### Screening films with (001) faces for a wanted electron affinity

The task is to pick, from 12 films with (001) faces, a crystal whose electron affinity is 2.67 eV, within 0.10 eV. The electron affinity is computed with LDA in GPAW, one candidate after another. Before these calculations, the structures had been relaxed with a different method, r2SCAN.

For each candidate we already have the band gap from earlier calculations:

```
candidate     crystal structure    film  band gap (eV)
BaO(001)              rock salt  11.0 Å          2.133
Cs2Se(001)                 Pnma  21.4 Å          1.531
BaWO4(001)               I4_1/a  12.5 Å          4.305
Pb2TeSe(001)               C2/m   7.3 Å          0.277
SiO2(001)                  C2/c  13.7 Å          2.078
CsClO4(001)               F-43m  12.1 Å          5.425
MgGeO2(001)                Pnma  15.1 Å          1.523
CaCl2(001)                 Pnnm  10.3 Å          4.794
MgS(001)              rock salt  15.5 Å          2.595
GaAs(001)                  Pa-3  10.6 Å          0.595
CdSb(001)                  Pbca   8.5 Å          0.750
BaTeO3(001)              P2_1/m  20.3 Å          2.715
```

Earlier results for films with (001) faces suggest that a larger band gap usually goes with a smaller electron affinity, and we use that to guide the choice.

The first candidate is GaAs(001), with an electron affinity of 4.33 eV.

The value is above the target. A crystal with a larger band gap is needed, so I took MgS(001) (band gap of 2.595 eV), and it gives 3.25 eV.

That is too high, so the next candidate should have a larger band gap: BaTeO3(001), with 2.715 eV. It gives 2.64 eV.

That is within tolerance, so this crystal is the answer to the search.